# Search over strain along [001] under uniaxial stress for a target uniaxial stress in Fe2Ni3Pt3 (P4mm)

This section describes a search for the strain along [001] under uniaxial stress that brings the uniaxial stress of Fe2Ni3Pt3 (P4mm) to 0.4 GPa, within a tolerance of 0.1 GPa. All runs used EAM in LAMMPS 22 Jul 2025. Only the settings -2, -1, +1 and +2 % are accessible in these calculations.

We started at −1 %, which gives −0.4 GPa. Our value is too low. We know that more stretching needs more tensile stress, so the next setting to try is +2 %, and it yields 0.9 GPa. A straight line through the last two runs reaches the target at about +0.8 %. The nearest available setting is +1 %, which gives 0.4 GPa. This value is close enough to the target of 0.4 GPa, and no further runs are needed.